The question addressed is which of 12 crystals of two elements reaches a density of 5.53 g/cm³, within 0.60 g/cm³. The density is obtained candidate by candidate from SevenNet-l3i5 calculations in SevenNet. As a basis for the selection, the table lists the previously known mean atomic mass of each candidate.

| candidate | structure | mean atomic mass (u) |
|---|---|---|
| SiC | Pmm2 | 20.0 |
| SiSn3 | I-42d | 96.1 |
| TiW6 | C2/m | 164.4 |
| W2Mo | C2/m | 154.5 |
| Sr3Ca | Cu3Au type | 75.7 |
| Ni3Sn | Fm-3m | 73.7 |
| Ta2W3 | R-3m | 182.7 |
| Ti2Ni | antifluorite | 51.5 |
| ScAl3 | Cu3Au type | 31.5 |
| AlN | P6_3/mmc | 20.5 |
| LuH2 | fluorite | 59.0 |
| AlFe3 | Cu3Au type | 48.6 |

The choice of candidates is guided by earlier results for crystals of two elements, in which a higher mean atomic mass mostly accompanies a higher density.

W2Mo is calculated first. Its density is 15.94 g/cm³. Since the result is too high, the search moves to a lower mean atomic mass. The candidate Ti2Ni, whose mean atomic mass is 51.5 u, gives 5.18 g/cm³. This crystal therefore meets the target of 5.53 g/cm³, and the search concludes after two runs.